# Finding a crystal with the wanted volume per atom among crystals of space group Amm2

Which of these 15 crystals of space group Amm2 reaches a volume per atom of 27.699 Å³, within 0.700 Å³? We find out by running PBEsol in VASP on one candidate after another.

For each candidate we already know the mean atomic mass, shown in the table below.

| candidate | mean atomic mass (u) |
|---|---|
| Nb3Cu2TeS6 | 60.48 |
| GaB3P2N2 | 24.01 |
| LiGaS2 | 35.20 |
| InCuSn2O6 | 51.18 |
| ReW3O12 | 58.11 |
| NiCuBC | 36.27 |
| MgZnCd2S2O2 | 51.33 |
| In4As3P | 89.38 |
| CdHgTeSe | 129.89 |
| Co4NiPt3B4 | 76.91 |
| Zn3CdS2O2 | 50.58 |
| Cd4Te3Se | 113.93 |
| Ni3PdSi4 | 49.35 |
| NaLiB2F8 | 16.96 |
| SnTeO5 | 46.62 |

For crystals of space group Amm2, earlier results suggest a simple rule: a higher mean atomic mass mostly means a larger volume per atom. We follow it here. We begin with Ni3PdSi4, which gives 12.006 Å³. Since the result is below the target, we pick Cd4Te3Se, with a higher mean atomic mass of 113.93 u. Result: 32.673 Å³. A linear estimate from the last two results points to a mean atomic mass of roughly 98.39 u. The closest remaining candidate is In4As3P, at 89.38 u, which gives 27.526 Å³. So this is the crystal we wanted, and the search ends here.